Finding the biaxial strain in the (0001) plane that gives Si2Ge3 (R3m) a chosen volume per atom

Our question concerns Si2Ge3 (R3m): which biaxial strain in the (0001) plane yields a volume per atom of 22.0 Å³ within 0.1 Å³? We proceed by running PBE calculations in VASP. Calculations are available only at -2.4, -1.6, -0.8 and 0 %, so the answer has to be one of these settings.

At 0 %, the starting point, the result is 22.3 Å³. At present the result is too high. We know that stretching a crystal usually gives it more volume, and this points towards -1.6 %. That setting gives 21.7 Å³.

From a straight line through the two latest points, the target should lie at roughly -0.80 %. A run at -0.8 %, the nearest setting to this, yields 22.0 Å³. Since this is within the tolerance of the target value, the search is complete after three runs.